**Search among crystals that contain germanium for a given minimum direct gap**

Which of 8 crystals that contain germanium has a minimum direct gap of 1.1 eV within 0.1 eV? Minimum direct gap is calculated one candidate at a time with PW91 in SIESTA. Geometries come from a relaxation with PBEsol.

Each candidate with its mean atomic mass, known beforehand:

| candidate | mean atomic mass (u) |
|---|---|
| MgZnGe2O6 (R3) | 33.1 |
| Hf2SiGeO8 (Pm) | 48.8 |
| Zr3GeO8 (P-4m2) | 39.5 |
| Si7Ge5 (P3m1) | 46.6 |
| Ge3SnO8 (R-3) | 38.7 |
| SiGeO4 (P2_1/c) | 27.5 |
| Cu2GeS3 (Cc) | 49.3 |
| Si5GeN8 (Pm) | 23.2 |

Previous results for crystals that contain germanium mostly pair a higher mean atomic mass with a smaller minimum direct gap, and candidates are chosen accordingly.

1. The first candidate, MgZnGe2O6, gives 3.1 eV.
2. The result is too high, which points to a higher mean atomic mass. The next candidate is therefore Si7Ge5, with a mean atomic mass of 46.6 u, and it gives 0.6 eV.
3. Since the target is undershot, the next candidate is Zr3GeO8, whose mean atomic mass is lower at 39.5 u, and it returns 1.0 eV.

Match found after three runs: this crystal meets 1.1 eV within tolerance.